The question here is at which biaxial strain in the (001) plane the mean nearest-neighbour distance of V6GaSi (Pm-3) reaches 2.3282 Å, within 0.0030 Å. I answered it with PBEsol calculations in GPAW 26.7.0. Runs are possible only at the following settings: -4.5, -3, -1.5 and 0 %.

I started at -4.5 %. This gives 2.3007 Å. So far the result is too low. Since stretching a crystal usually moves its atoms apart, the next setting should be -3 %. The run with -3 % gives 2.3275 Å. The target of 2.3282 Å is met within the tolerance. The search took two runs.